The question is at which share of Si replaced by Sn the mean nearest-neighbour distance of SiGe (zinc blende) reaches 2.492 Å, within 0.010 Å. This is answered by calculations with MACE-MPA-0 in MACE 0.3.16. Calculations can be carried out at 0, 25, 50, 75 and 100 % only.

The first run, at 0 %, gives 2.416 Å.

25 % was taken next, giving 2.451 Å. This follows because the first run, made at an extreme setting, was too low, so only settings on one side were left.

A linear estimate from the last two runs puts the target at about 54 %. The closest setting available, 50 %, was used and gives 2.488 Å.

The target of 2.492 Å is thus met within tolerance, and the search stops here.

The table below lists every run mentioned above, in the sequence in which the runs were made.

```
share replaced (%)  mean nearest-neighbour distance (Å)
0                                                 2.416
25                                                2.451
50                                                2.488
```